### Finding the biaxial strain in the (001) plane that gives Ba3Al2Si2 (Immm) the right in-plane stress

The question is which biaxial strain in the (001) plane gives Ba3Al2Si2 (Immm) an in-plane stress of 0.38 GPa, within a tolerance of 0.07 GPa. Each step is a calculation with PET-OMAD-S, carried out in UPET 0.3.1. Runs are available at -1, -0.5, +0.5 and +1 % and at no other settings.

To begin with, a run at −0.5 % gives −0.42 GPa.

So far the result is too low. Physics offers a guide here: more stretching needs more tensile stress. Following that hint, the next run uses +1 % and yields 0.69 GPa.

A linear estimate from the last two runs points to roughly +0.58 %, so the next run uses the nearest available setting, +0.5 %, and yields 0.37 GPa.

That is within the tolerance, so the search ends there, after three runs.